Exercise: setting the volume per atom of VMoSe3S (P3m1) by changing the biaxial strain in the (0001) plane

Using PBE+D3(BJ) in VASP 6.6.1, we search for the biaxial strain in the (0001) plane at which the volume per atom of VMoSe3S (P3m1) equals 19.36 Å³ within 0.06 Å³. The settings you can choose from are -2, -1, 0, +1 and +2 %, and nothing in between can be run.

At 0 %, the first calculation gives 18.77 Å³.

We move to +2 %, since the value so far is too low and stretching a crystal usually gives it more volume. This run gives 19.33 Å³. That is close enough to the target of 19.36 Å³, and we stop after two runs.